The task is to identify which of 14 crystals of space group P-6m2 that contain sulfur reaches a formation energy of -1.6963 eV/atom within 0.0400 eV/atom. Calculations with LDA in VASP treat one candidate at a time. The mean atomic mass of each candidate is already known and is listed below.

```
candidate  mean atomic mass (u)
Y4P2S3                     57.1
TaMoTe2S2                  99.4
WSeS                       98.3
ReMoTe2S2                 100.2
TaWSe2S2                   97.8
GaInSeS                    73.9
VMoTe2S2                   77.7
NbW3S8                     75.1
WMoS2O2                    62.7
ReWSe2S2                   98.7
GaTlS2                     84.6
ZrHfS4                     66.3
W2TeS3                     98.6
CdPbSeS                   107.7
```

Among crystals of space group P-6m2 that contain sulfur, a higher mean atomic mass mostly goes with a higher formation energy, according to earlier results. The search makes use of this.

For CdPbSeS, the first candidate, the calculation gives -0.3224 eV/atom. The result lies above the target. The search therefore moves to Y4P2S3, whose mean atomic mass is lower at 57.1 u, and obtains -1.7002 eV/atom. This crystal fulfils the condition, which concludes the search.